Which strain along [11-20] under uniaxial stress brings SnSeS (P3m1) to the target mean nearest-neighbour distance?

This part looks for the strain along [11-20] under uniaxial stress that gives SnSeS (P3m1) a mean nearest-neighbour distance of 2.633 Å, within 0.001 Å. All runs use PBEsol+D3 in SIESTA. The workflow supports runs at 0, +1.2, +2.4 and +3.6 % and at no other settings.

We start at +1.2 %, which gives 2.642 Å. That is too high, and one run does not tell us which way to go, so we try a second run at +2.4 %. It gives 2.637 Å. Drawing a straight line through the last two results puts the target at about +3.4 %. We run at +3.6 %, the closest setting available, and get 2.632 Å. This is close enough to the target of 2.633 Å, and the search ends after three runs.